# In-plane stress of Sr3HfTiO7 (I4mm) as a function of biaxial strain in the (001) plane

At which biaxial strain in the (001) plane does the in-plane stress of Sr3HfTiO7 (I4mm) equal -8.933 GPa, within 0.800 GPa? PBEsol calculations in VASP are used to answer this. Runs are available at -2.4, -1.2, +1.2 and +2.4 % and at no intermediate or further settings.

The first calculation is done at +1.2 % and gives 3.599 GPa. So far the result is too high. From physics, more stretching needs more tensile stress. Accordingly, -1.2 % was run next, and it gave -4.136 GPa. A straight line through the last two runs reaches the target at about -2.7 %. The nearest available setting is -2.4 %, which gives -8.847 GPa. The result is within the tolerance, which ends the search. In total, three runs were needed.